The question here is at which biaxial strain in the plane normal to [001] the band gap of SiC (wurtzite) reaches 1.99 eV, within 0.02 eV. Calculations with PBE in the unnamed plane-wave code are used to answer it. Only the settings -3, -2.4, -1.8, -1.2, -0.6 and 0 % were available for the runs.

First, 0 % is tried, giving 2.31 eV.

A value that is too high at an end of the range leaves just one direction to go. So the search moves to −0.6 %. This run gives 2.23 eV.

A straight line through the last two runs reaches the target at about −2.40 %. The nearest available setting is −2.4 %, and it gives 1.98 eV.

Here the tolerance is met, and the search stops after three runs in total.